This search goes through 9 crystals that contain oxygen to find one with a transverse speed of sound of 4.2 km/s, within 0.1 km/s. The transverse speed of sound is calculated with MACE-MPA-0 in MACE, one candidate at a time.

Earlier calculations give the volume per atom of each candidate, listed in the table below.

```
candidate,volume per atom (Å³)
LaAl2SbO6 (P4/mmm),10.9
Ca2TiReO6 (Fm-3m),12.1
HfNbSi2O8 (I-4m2),11.0
RbRu2BiO6 (P4/mmm),12.8
TiAlO3 (R3c),9.6
YBiO4 (I4_1/amd),16.2
La2MgSiO6 (R-3),11.3
Hf2Ti4TaNbO16 (Imm2),11.7
MgGa2In2CdO8 (Cm),12.7
```

Among crystals that contain oxygen, those with a larger volume per atom have mostly shown a lower transverse speed of sound in earlier results. That rule guides the choice here. To start, we calculate La2MgSiO6 and obtain 3.7 km/s. This is too low, so a crystal with a smaller volume per atom is taken next: TiAlO3, with 9.6 Å³. It gives 4.4 km/s. The value lies above the target. A crystal with a larger volume per atom is therefore next: LaAl2SbO6, whose volume per atom is 10.9 Å³. It gives 4.2 km/s. This is the crystal we were looking for, so the search is finished.